# Looking through crystals of space group R3m that contain sulfur for a given band gap

The question is which of 9 crystals of space group R3m that contain sulfur has a band gap of 0.8 eV, within 0.1 eV. The band gap is calculated for one candidate at a time with PBE+D3 in Quantum ESPRESSO 7.5. These calculations start from structures relaxed earlier with PBEsol.

Here is the mean atomic mass of each candidate, known beforehand.

```
candidate    mean atomic mass (u)
LiAlS2                      24.51
Zn5TeSe2S2                  67.66
CdHgTeS                    118.16
Hg5TeSe2S2                 135.26
Mg2Zn3Se2S3                 49.89
Zn3Cd2Se2S3                 67.51
Hg5SeS4                    121.02
Zn3Be2Se2S3                 46.83
Cd5SeS4                     76.93
```

For crystals of space group R3m that contain sulfur, those whose mean atomic mass is higher have mostly had a band gap that is smaller, according to earlier results. That guides which candidate comes next.

I start with Mg2Zn3Se2S3, which gives 1.9 eV.

Above target. The next choice is CdHgTeS, with a higher mean atomic mass of 118.16 u, giving 0.0 eV.

The last two results, on a straight line, call for a mean atomic mass near 89.41 u. Cd5SeS4 comes closest with 76.93 u and gives 0.7 eV.

With this, the crystal that meets the target of 0.8 eV is found, and the search ends.